Which of the films with (110) faces has the wanted surface energy

The task here is to find, among 11 films with (110) faces, a crystal whose surface energy is 0.813 J/m² within 0.030 J/m². Each candidate is calculated in turn with PET-MAD-S 1.6+D3(BJ) in UPET. Earlier calculations provide the mean nearest-neighbour distance of every candidate. These values are collected in the following table.

```
candidate,crystal structure,film,mean nearest-neighbour distance (Å)
LaSO(110),Cmce,8.1 Å,2.195
GaAs(110),zinc blende,16.0 Å,2.433
KF(110),rock salt,16.9 Å,2.607
TiO2(110),P4_2/mnm,6.4 Å,1.844
Ba2S3(110),I4_1md,6.5 Å,2.658
LiI(110),rock salt,6.3 Å,2.882
YScInN3(110),I4mm,7.1 Å,2.248
InSb(110),zinc blende,9.2 Å,2.808
RbK2Cl3(110),I4/mmm,9.5 Å,3.123
InAgSe2(110),I-42d,13.1 Å,2.575
NbO2(110),I4_1/a,6.9 Å,1.926
```

Earlier results for films with (110) faces show that those with a larger mean nearest-neighbour distance mostly have a lower surface energy. We use this to guide the choice among the candidates.

1. Starting with YScInN3(110), we obtain a surface energy of 1.322 J/m².
2. The result lies above the target, and we therefore turn to a crystal with a larger mean nearest-neighbour distance: InSb(110), whose mean nearest-neighbour distance is 2.808 Å. It gives 0.572 J/m².
3. A linear estimate based on the last two points places the target at a mean nearest-neighbour distance of roughly 2.628 Å. We therefore calculate KF(110), whose mean nearest-neighbour distance of 2.607 Å is closest, and obtain 0.594 J/m².
4. This is too low, so the next candidate should have a smaller mean nearest-neighbour distance. We take GaAs(110), with a mean nearest-neighbour distance of 2.433 Å, and obtain 0.826 J/m².

This crystal therefore meets the target of 0.813 J/m² within the tolerance, and the search ends after four runs.